**TiNbSnS6 (P3m1): uniaxial stress controlled by strain along [11-20] under uniaxial stress**

Question: at which strain along [11-20] under uniaxial stress does the uniaxial stress of TiNbSnS6 (P3m1) reach -3.063 GPa, within 0.300 GPa? Calculations with PBE+D3(BJ) in VASP 6.6.1 answer it. Only the settings -2, -1, +1 and +2 % are available for runs.

The search starts at -1 %, which gives -1.432 GPa.

So far the value is too high, and more stretching needs more tensile stress. Hence the next run uses -2 %. Result: -2.928 GPa.

The target is met at -2 % (-2.928 GPa) after two runs.